The task was to identify which of 9 crystals that contain indium has a minimum direct gap of 1.20 eV within 0.02 eV. The minimum direct gap was computed successively for individual candidates with LDA in GPAW 26.7.0. The structures entering these calculations had been optimized with r2SCAN.

Below, each candidate is listed together with its known mean atomic mass.

```json
[
  {"candidate": "Mg2In2CdSiO8", "structure": "Cm", "mean atomic mass (u)": 39},
  {"candidate": "Ga2InAs2P", "structure": "Imm2", "mean atomic mass (u)": 73},
  {"candidate": "YSc4In3N8", "structure": "Pm", "mean atomic mass (u)": 45},
  {"candidate": "Sc2AlIn2N5", "structure": "C2/m", "mean atomic mass (u)": 42},
  {"candidate": "Ga3InP4", "structure": "I-42m", "mean atomic mass (u)": 56},
  {"candidate": "Cs3RbLi2In2I12", "structure": "R3m", "mean atomic mass (u)": 113},
  {"candidate": "Ga5InN6", "structure": "Cm", "mean atomic mass (u)": 46},
  {"candidate": "CaIn2O4", "structure": "spinel", "mean atomic mass (u)": 48},
  {"candidate": "In2TeS", "structure": "Pmn2_1", "mean atomic mass (u)": 97}
]
```

Earlier results establish a tendency within crystals that contain indium: those with a higher mean atomic mass mostly have a smaller minimum direct gap. The candidates were chosen with this in mind.

1. We began with Sc2AlIn2N5, for which the minimum direct gap is 1.55 eV.
2. To lower the result, we selected a crystal with a higher mean atomic mass: Ga2InAs2P, at 73 u. Its calculation yields 0.29 eV.
3. A straight line through the two most recent results meets the target at a mean atomic mass near 51 u. The nearest remaining candidate, CaIn2O4 with 48 u, gives 2.00 eV.
4. Linear estimation from the two most recent results points to a mean atomic mass of about 60 u. Among the remaining crystals, Ga3InP4, with 56 u, is closest and gave 1.20 eV.

With the tolerance met, this crystal is identified as the one sought.